We seek the biaxial strain in the (001) plane at which C (diamond) has a density of 3.45 g/cm³, to within 0.01 g/cm³, and determine it with AIREBO calculations in LAMMPS 22 Jul 2025. We are restricted to the settings -1.6, -0.8, 0, +0.8 and +1.6 %, since these are the only ones for which calculations can be run.

The search starts at 0 %, where the calculation gives 3.55 g/cm³. The value so far is too high. Since stretching a crystal usually lowers its density, the next setting lies on the side that corrects this, and it is +0.8 %. It gives 3.50 g/cm³. A straight line through the last two points meets the target at about +1.60 %. The nearest available setting, +1.6 %, yields 3.45 g/cm³. That is within the tolerance. The answer is +1.6 %, with a value of 3.45 g/cm³, found after three runs.